Change in volume per atom of In2Co (Fddd) as a function of pressure

At which pressure does the change in volume per atom of In2Co (Fddd) reach -6.12 %, within 0.30 %? Calculations with PBEsol in the unnamed code answer this. Runs are possible only at 2.5, 5, 7.5 and 10 GPa.

The search begins with a run at 5 GPa, which gives -4.23 %. This lies above the target. A second run at 7.5 GPa should show which way to go. It yields -6.00 %. This falls within the tolerance of the target value, -6.12 %. The search ends after two runs.